Matching a target volume per atom within crystals of space group R3m

Which of these 13 crystals of space group R3m reaches a volume per atom of 20.0 Å³ (within 0.6 Å³)? We check one candidate after another with PET-MAD-S 1.6 calculations in UPET 0.3.1.

The table below gives the mean atomic mass of each candidate, which is known beforehand.

| candidate | mean atomic mass (u) |
|---|---|
| SiGeSn2 | 84.5 |
| AlGaIn2As3P | 72.8 |
| V6BiSb3 | 88.0 |
| AlIn4As4P | 81.7 |
| GeSb2Te2Se2 | 104.2 |
| Zn4CdS5 | 53.4 |
| Al2Ga3Sb3As2 | 77.8 |
| HfNbSiC | 77.9 |
| HfNb2V2N5 | 53.6 |
| MgZnO2 | 30.4 |
| Al2GaInBP5 | 40.4 |
| Si7Pb3 | 81.8 |
| CdPbTeS | 119.8 |

The choice is guided by a trend seen in earlier results for crystals of space group R3m: the ones with a higher mean atomic mass mostly have a larger volume per atom.

We start with GeSb2Te2Se2, which gives 27.2 Å³. That is too high, so we pick a crystal with a lower mean atomic mass next: Al2Ga3Sb3As2, whose mean atomic mass is 77.8 u. It gives 26.4 Å³. That is too high. The next candidate, Zn4CdS5, has a lower mean atomic mass (53.4 u) and gives 20.7 Å³. The result is above the target, so we move to a lower mean atomic mass and try Al2GaInBP5, at 40.4 u. It gives 19.6 Å³. The result falls inside the tolerance, so this crystal is the one we were after.